### Finding the biaxial strain in the (100) plane at which Al4GaInN6 (Cm) reaches a target in-plane stress

At which biaxial strain in the (100) plane does the in-plane stress of Al4GaInN6 (Cm) reach 5.352 GPa, within 0.500 GPa? This question is answered by calculations with PET-OMAD-S+D3(BJ) in UPET. Calculations can be carried out only at the following settings: -1.6, -0.8, +0.8 and +1.6 %.

The first run, at +0.8 %, gives 2.604 GPa. Because the current value is too low and more stretching needs more tensile stress, the setting is moved accordingly. The run at +1.6 % gives 5.131 GPa. The result falls within the tolerance, and the search stops after two runs.